Which of 11 crystals of four elements had a density of 7.495 g/cm³, within 0.200 g/cm³? To find out, we calculated the density of one candidate at a time, using PBE in SIESTA.

To guide the search, we used the mean atomic mass, which was already known for all candidates. The table below gives it.

\begin{tabular}{lr}
\hline
candidate & mean atomic mass (u) \\
\hline
MgV2SnO8 (Amm2) & 31.07 \\
HfTiPb2O6 (P4/mmm) & 73.68 \\
GaIn2BN4 (Cm) & 45.78 \\
Y2Sc2GaN5 (C2/m) & 40.75 \\
ZrPtRuSi2 (I-4m2) & 88.71 \\
TiCuRuW (P4mm) & 99.08 \\
BaSrHf2O6 (P4/mmm) & 67.79 \\
K2TaNbO6 (R3m) & 44.80 \\
GaInCd4O6 (P2/m) & 60.85 \\
TiNbVN3 (C2/c) & 38.96 \\
AlB2PN2 (P3m1) & 17.93 \\
\hline
\end{tabular}

Among crystals of four elements, a higher mean atomic mass had mostly gone together with a higher density in earlier results. This pattern helped us decide which candidate to try.

As the first candidate we took K2TaNbO6. The result was 5.646 g/cm³. This was too low, so next we chose a crystal with a higher mean atomic mass: GaInCd4O6, whose mean atomic mass is 60.85 u. It gave 7.490 g/cm³. This crystal met the target of 7.495 g/cm³ within the tolerance, so we stopped.